## Tuning the transverse strain of CoBiS3 (P4mm) by strain along [001] under uniaxial stress

Calculations with PBEsol, run in Quantum ESPRESSO 7.5, were set up to find the strain along [001] under uniaxial stress at which the transverse strain of CoBiS3 (P4mm) reached 0.99 %, give or take 0.09 %. Only a fixed set of settings was available for the simulations: -2, -1, +1 and +2 %.

A first calculation at +2 % yielded −0.88 %. With the current value too low, the search drew on a basic fact: a crystal that is stretched in one direction usually shrinks across it. Following it, the next run was made at +1 % and gave −0.45 %. The last two runs, joined by a straight line, pointed to roughly −2.3 %. At −2 %, the closest setting on offer, the result was 0.94 %. With that, the target of 0.99 % was met, and the search stopped.